## A target substitution energy among cadmium-doped crystals

This exercise looks for a substitution energy of 3.3 eV, within 0.2 eV, among 13 cadmium-doped crystals. Candidates are run one after the other with SevenNet-l3i5 in SevenNet.

Previous calculations provide the distance to the site's neighbours of each candidate. The table lists them.

```
candidate    crystal structure                                                             defect  mean distance to neighbours (Å)
ZnGeAs2                  I-42d                                         Cd-doped, cell of 32 atoms                            2.632
Al3InAs4                I4/mmm                                         Cd-doped, cell of 32 atoms                            2.910
AlIn3N4                  P-43m                                         Cd-doped, cell of 32 atoms                            2.267
LuAl2GaO6                   R3                                         Cd-doped, cell of 40 atoms                            2.299
AlInAs2                  P-4m2                                         Cd-doped, cell of 32 atoms                            2.664
MgZnGe2O6                   R3                                         Cd-doped, cell of 40 atoms                            2.276
InSb               zinc blende                                         Cd-doped, cell of 32 atoms                            2.839
GaInCuAgSe4                I-4                                         Cd-doped, cell of 32 atoms                            2.679
CaNiH3        cubic perovskite                                         Cd-doped, cell of 35 atoms                            2.603
GaAs                     I-4m2  Cd-doped, −3% biaxial strain in the (001) plane, cell of 32 atoms                            2.593
In4AsP3                     Cm                                         Cd-doped, cell of 32 atoms                            2.602
Al4As3P                   Pmm2                                         Cd-doped, cell of 32 atoms                            2.646
CaAgP                    P-62m                                         Cd-doped, cell of 27 atoms                            3.071
```

Among cadmium-doped crystals, a larger distance to the site's neighbours has mostly gone with a lower substitution energy in earlier results. The search uses this to choose candidates. Starting with Cd-doped InSb, we get 0.0 eV. We need a higher value and therefore a smaller distance to the site's neighbours. The next candidate, Cd-doped LuAl2GaO6 (2.299 Å), yields 2.9 eV. Since the value is below the target, the next choice is Cd-doped AlIn3N4, whose distance to the site's neighbours is smaller at 2.267 Å. The result is 4.3 eV. This is too high, so the next candidate has a larger distance to the site's neighbours: Cd-doped MgZnGe2O6, with 2.276 Å. It gives 3.9 eV. The search ends without a match. Based on the results so far and the search rule, the wanted crystal should have a distance to the site's neighbours between 2.276 Å and 2.299 Å, but none of the untried candidates falls in that range. The closest result came from Cd-doped LuAl2GaO6, with 2.9 eV.